**Biaxial strain in the (0001) plane required for a given in-plane stress of SiGe3 (P3m1)**

This section determines the biaxial strain in the (0001) plane for which the in-plane stress of SiGe3 (P3m1) is −2.0 GPa within 0.3 GPa. All runs use Tersoff in LAMMPS 22 Jul 2025. Runs are available at -1.5, -0.75, +0.75 and +1.5 % and at no intermediate or further settings.

A first run at −0.75 % results in −1.5 GPa.

The result so far is too high. Since more stretching needs more tensile stress, the next run used −1.5 %, which gave −3.0 GPa.

The search ends without a setting that fits. Between −1.5 % and −0.75 %, two neighbouring settings, the result passes −2.0 GPa, yet neither is close enough. The best is −0.75 % at −1.5 GPa. Interpolating linearly gives about −1.00 % for the target.